# Matching a target Young's modulus within crystals that contain aluminium

I want to find which of 12 crystals that contain aluminium has a Young's modulus of 241.0 GPa, within 6.0 GPa. I calculate the Young's modulus one candidate at a time with PET-OMat-S in UPET 0.3.1. For reference, here is the formation energy of every candidate from earlier calculations.

| candidate | formation energy (eV/atom) |
|---|---|
| Al2Ni3Pt3 (Pmmm) | −0.62 |
| TiAlCoRh (Pmmm) | −0.72 |
| Al2Co (CdI2 type) | −0.22 |
| Al2In4As3P3 (Pmm2) | −0.32 |
| Li5AlAgSn (R3m) | −0.26 |
| Ti3Al2Ni3 (Pm) | −0.41 |
| AlGa6Sb4As3 (R3m) | −0.20 |
| Y2AlGaNi8 (Cmmm) | −0.51 |
| KScAl2Au2 (Cm) | −0.26 |
| YZr2Al3Ni3 (Imm2) | −0.62 |
| Al3PtRhRu (P4mm) | −0.95 |
| Al3CoNiIr (P3m1) | −0.71 |

In earlier results for crystals that contain aluminium, the formation energy and the Young's modulus mostly move in opposite directions, with a higher formation energy usually meaning a lower Young's modulus. This guides my choice. The first candidate is Al2Ni3Pt3, and its Young's modulus comes out as 213.1 GPa. The value falls short, so the next candidate is TiAlCoRh, with the lower formation energy of −0.72 eV/atom. I get 173.4 GPa. Against the rule of thumb, TiAlCoRh takes the value further from the target. So the formation energy is not the only factor, and the search continues. To bring the value up I go to a lower formation energy: Al3PtRhRu at −0.95 eV/atom gives 238.8 GPa. I stopped here, since this crystal fits the target of 241.0 GPa.